# Finding the number of layers at which MoSeS (Pnma) reaches a target minimum direct gap

To determine at which number of layers the minimum direct gap of MoSeS (Pnma) comes to 1.899 eV (within 0.010 eV), we performed a series of HSE06@PBE calculations with GPAW. The crystal structures used in these calculations had previously been relaxed at the r2SCAN+D3(BJ) level. Runs can be carried out only at 1, 2, 3 and 4 layers, with no intermediate settings.

Starting at 1 layer, we obtain 2.059 eV.

With the first run placed at one end of the range of settings and its result too high, all remaining candidates lie on a single side. Among them, 3 layers comes next, and it gives 1.900 eV. This value is within the tolerance, so the search ends after two runs.